## NbWTe2Se2 (P3m1): density controlled by strain along [1-100] under uniaxial stress

At which strain along [1-100] under uniaxial stress does NbWTe2Se2 (P3m1) attain a density of 7.964 g/cm³, to within 0.010 g/cm³? This was determined from rev-vdW-DF2 calculations performed with VASP. Calculations are available only at the following settings: 0, +1.2, +2.4 and +3.6 %.

The first setting, 0 %, gives a value of 8.104 g/cm³. Because stretching a crystal usually lowers its density, a value that is too high indicates on which side the target lies. The next run was therefore made at +1.2 % and yielded 8.049 g/cm³.

The straight line through the last two points meets the target at roughly +3.1 %. We therefore ran +3.6 %, the nearest available setting, and obtained 7.938 g/cm³. The results at +1.2 % and +3.6 % bracket the target. A run at the intermediate setting +2.4 % gives 7.994 g/cm³. Although the target of 7.964 g/cm³ is bracketed by the results at the adjacent settings +2.4 % and +3.6 %, neither result lies within the tolerance. Of the two, +3.6 % comes closest, giving 7.938 g/cm³. Interpolating linearly between them places the target near +3.0 %.